### Matching a set maximum gap near the Fermi level among point defects in crystals that contain phosphorus

Target: a maximum gap near the Fermi level of 1.749 eV, within 0.050 eV, among 9 point defects in crystals that contain phosphorus. Candidates are run one by one with PBEsol in VASP. The table lists the distance to the site's neighbours of every candidate, taken from earlier calculations.

```json
[
  {"candidate": "Ga2AsP", "crystal structure": "P-4m2", "defect": "12.5% N", "mean distance to neighbours (Å)": 2.0418},
  {"candidate": "AlGa2P3", "crystal structure": "P3m1", "defect": "Zn-doped, cell of 24 atoms", "mean distance to neighbours (Å)": 2.3393},
  {"candidate": "Al2PN", "crystal structure": "Cm", "defect": "5.56% Zn", "mean distance to neighbours (Å)": 1.9889},
  {"candidate": "GaAlP2", "crystal structure": "P3m1", "defect": "Zn-doped, cell of 36 atoms", "mean distance to neighbours (Å)": 2.3401},
  {"candidate": "Al5Sb2As2P", "crystal structure": "Cm", "defect": "Ge-doped, cell of 30 atoms", "mean distance to neighbours (Å)": 2.4613},
  {"candidate": "As2PN5", "crystal structure": "Cm", "defect": "12.5% Ge", "mean distance to neighbours (Å)": 1.8220},
  {"candidate": "Al2Ga6As7P", "crystal structure": "P3m1", "defect": "Sn-doped, cell of 48 atoms", "mean distance to neighbours (Å)": 2.6391},
  {"candidate": "Al6SbAs4P", "crystal structure": "C222", "defect": "25% Te", "mean distance to neighbours (Å)": 2.7324},
  {"candidate": "Al3GaAs2P2", "crystal structure": "Cm", "defect": "Ti-doped, cell of 32 atoms", "mean distance to neighbours (Å)": 2.4356}
]
```

Among point defects in crystals that contain phosphorus, a larger distance to the site's neighbours has mostly gone with a smaller maximum gap near the Fermi level in earlier results, and the choice follows this.

1. Al6SbAs4P with 25% Te is run first and yields 0.746 eV.
2. Too low, so next is Ga2AsP with 12.5% N, with its smaller distance to the site's neighbours (2.0418 Å). It comes out at 0.459 eV.
3. The rule of thumb fails for Ga2AsP with 12.5% N, whose result moved off target. Since distance to the site's neighbours is not all that counts, more candidates follow. To bring the value up, As2PN5 with 12.5% Ge follows, whose distance to the site's neighbours of 1.8220 Å is smaller. Result: 1.784 eV.

This crystal is the one looked for, found after three runs.